We search among 9 gallium vacancies for a crystal with a defect formation energy of 7.4 eV, within 0.2 eV. We calculate the defect formation energy for one candidate at a time with PBEsol in the unnamed code. Earlier calculations give the following values of outward shift of the neighbours for the candidates.

```
candidate    crystal structure                                                                   defect  mean outward shift of neighbours (Å)
Ga2InAsP2                 Imm2                                             Ga vacancy, cell of 29 atoms                                -0.255
Ga4Ru3                    C2/m                               Ga vacancy (6-fold site), cell of 34 atoms                                -0.077
LaGa3Cu                   I4mm                               Ga vacancy (5-fold site), cell of 24 atoms                                -0.143
Al2Ga2Sb3As                R3m                              Ga vacancy (next to 4 Sb), cell of 31 atoms                                -0.329
Ga4In2Sb5As                 Pm                               Ga vacancy (site 3 of 4), cell of 23 atoms                                -0.498
AlGaSbP                    R3m  Ga vacancy, −2.25% biaxial strain in the (0001) plane, cell of 27 atoms                                -0.258
Cr2GaC                P6_3/mmc                                             Ga vacancy, cell of 31 atoms                                 0.009
Al2GaInN4                 Pmm2                                             Ga vacancy, cell of 31 atoms                                 0.184
ZnGa2O4                 spinel                                             Ga vacancy, cell of 27 atoms                                 0.173
```

The choice follows a trend from earlier results: among gallium vacancies, a larger outward shift of the neighbours mostly comes with a higher defect formation energy.

1. The first candidate is the Ga vacancy in LaGa3Cu, whose defect formation energy comes out at 1.9 eV.
2. The result lies below the target, which points to the Ga vacancy in Al2GaInN4 with its larger outward shift of the neighbours of 0.184 Å. It yields 7.5 eV.

With this result inside the tolerance, the search identifies this crystal and concludes after two runs.